Calculations with PET-OMAD-S in UPET 0.3.1 are used to find the biaxial strain in the (10-10) plane that brings the density of CdHgS2 (P3m1) to 6.316 g/cm³, within 0.010 g/cm³. Calculations are available only at the following settings: -3.6, -2.4, -1.2 and 0 %.

The search begins at 0 %, with a result of 6.256 g/cm³. It is known that stretching a crystal usually lowers its density. As the value is too low, the search moves to −1.2 % and obtains 6.318 g/cm³. This is within the tolerance, which ends the search after two runs.